Following the mean nearest-neighbour distance of Ba2ZrSnO6 (Fm-3m) as the pressure changes, up to the target value

Here the task is to find which pressure gives Ba2ZrSnO6 (Fm-3m) a mean nearest-neighbour distance of 2.251 Å, within 0.001 Å, and PET-MAD-S 1.6 calculations in UPET do the work. Keep in mind, though, that runs are possible at 0, 1.5, 3 and 4.5 GPa and nowhere in between.

The first run is at 1.5 GPa, and it comes out at 2.243 Å.

The value so far is too low, and since pressure usually brings the atoms closer together, the next setting to try is 0 GPa, which gives 2.251 Å. That is close enough, and with two runs made the search is finished.